Search over the share of Ag replaced by Li for a target formation energy of Cu2Ag3Cl5 (C2/m)

I wanted to know at which share of Ag replaced by Li the formation energy of Cu2Ag3Cl5 (C2/m) would come to -0.380 eV/atom, within 0.040 eV/atom. This was worked out with PBEsol calculations in GPAW. Because runs were possible at 0, 33.3, 66.7 and 100 % only, the search was restricted to this set of settings.

The search began at 33.3 %, with a result of -0.683 eV/atom.

The value was below the target. Since one run could not show the direction, a second run was made at 0 %, which gave -0.404 eV/atom. The result was within the tolerance, and the search ended here after two runs.